Reaching a wanted volume per atom in GaInN2 (R3m): a scan of the biaxial strain in the (0001) plane

At which biaxial strain in the (0001) plane does the volume per atom of GaInN2 (R3m) come to 13.00 Å³, within 0.04 Å³? This is answered with calculations using PET-MAD-S 1.6 in UPET. At settings other than -3.6, -2.4, -1.2 and 0 %, no runs could be done.

The first run, at 0 %, gives 13.46 Å³.

Up to this point the value was too high. It is known that stretching a crystal usually gives it more volume, so the search moved to -2.4 % and obtained 12.98 Å³. This is within the tolerance, so the search ended after two runs.